Among 10 crystals of space group I4/m, which one reaches a density of states near the Fermi level of 0.28 states/eV per atom, within 0.04 states/eV per atom? We calculate the density of states near the Fermi level with LDA in FLEUR MaX-R8.1, candidate by candidate. These calculations use structures that were relaxed with PBEsol. We already know the mean atomic mass of every candidate. It is listed below:

```
candidate  mean atomic mass (u)
CrNi4                      57.4
Li4VH4                      9.2
Li4SnH4                    16.7
Li4MoH4                    14.2
Ni4Mo                      66.1
NbNi4                      65.5
Sr2HfRuO6                  55.1
HfRuPb2O6                  79.0
Sr2NbSnO6                  48.3
Li4TiH4                     8.9
```

Earlier results on crystals of space group I4/m help here. Where the mean atomic mass is higher, the density of states near the Fermi level is mostly higher. The next candidate is chosen on this basis. Starting with NbNi4, we obtain 1.09 states/eV per atom. The last result is too high. So the next candidate has a lower mean atomic mass: Li4MoH4, at 14.2 u. It gives 0.26 states/eV per atom. That crystal meets the target of 0.28 states/eV per atom. The search ends after two runs.